At which biaxial strain in the (0001) plane does BN (P6_3/mmc) reach a band gap of 3.19 eV, within 0.03 eV? We settle this with GFN1-xTB calculations done in tblite. The available settings are -3, -1.5, 0, +1.5 and +3 %, and any answer must come from this list.

At 0 %, the starting point, the result is 3.35 eV. Too high, and with one run we do not know in which direction to change the setting. The second run, at −1.5 %, gives 3.49 eV.

The last two runs define a straight line that crosses the target at about +1.7 %. At +1.5 %, the closest setting we can use, the result is 3.21 eV. That result falls inside the tolerance, and the search ends after three runs.